Problem: at which biaxial strain in the (0001) plane does the minimum direct gap of ScCu3Se3 (R-3) reach 0.97 eV, within 0.02 eV? Calculations with vdW-DF-cx in SIESTA answer this. Only the following settings are available: -1.5, 0, +1.5 and +3 %.

To begin, -1.5 % is tried, giving 0.83 eV. Result of the first run: too low, at an extreme setting. That leaves the settings on one side only. Next: +1.5 %, which gives 1.09 eV. By a linear estimate from the last two runs, the target lies near +0.1 %. The closest setting available, 0 %, gives 0.97 eV. The search therefore ends here, after three runs, with a result close enough to 0.97 eV.